## Finding a crystal with a set defect formation energy among sulfur vacancies

Target: a defect formation energy of 1.680 eV, with a tolerance of 0.100 eV. Candidates: 10 sulfur vacancies. Each is calculated in turn with PBE+D3(BJ) in VASP.

The table below lists the maximum shift of a host atom for each candidate, taken from earlier calculations.

| candidate | crystal structure | defect | max. shift of a host atom (Å) |
|---|---|---|---|
| SiSnSe2S2 | Pm | S vacancy (next to 2 Si and 1 Sn), cell of 23 atoms | 1.32 |
| TiS3 | P2_1/m | S vacancy (site 3 of 3), −1% biaxial strain in the (001) plane, cell of 31 atoms | 0.97 |
| Sb4S4I3Br | Pm | S vacancy (site 1 of 4), cell of 23 atoms | 0.46 |
| ZrHfSe2S2 | P-3m1 | S vacancy, cell of 23 atoms | 0.08 |
| Hf2TiS6 | P-3m1 | S vacancy (site 2 of 3), cell of 35 atoms | 0.27 |
| WMo3S8 | Pmm2 | S vacancy (site 2 of 4), cell of 23 atoms | 0.04 |
| NbWSeS3 | P3m1 | S vacancy (site 2 of 3), cell of 23 atoms | 0.05 |
| HfSnSe2S2 | P3m1 | S vacancy (next to 3 Hf), cell of 23 atoms | 0.07 |
| HfTiSe2S2 | Pm | S vacancy (next to 2 Hf and 1 Ti), cell of 23 atoms | 0.36 |
| NbWMo2S8 | Pmm2 | S vacancy (next to 2 Mo and 1 Nb), cell of 23 atoms | 0.05 |

We choose candidates with one rule in mind: in earlier results for sulfur vacancies, those with a larger maximum shift of a host atom mostly had a lower defect formation energy.

The first candidate is the S vacancy in WMo3S8, with a defect formation energy of 3.355 eV. That result is too high, so a crystal with a larger maximum shift of a host atom comes next: the S vacancy in Sb4S4I3Br, whose maximum shift of a host atom is 0.46 Å. It gives 1.611 eV. This crystal meets the target, and the search ends after two runs.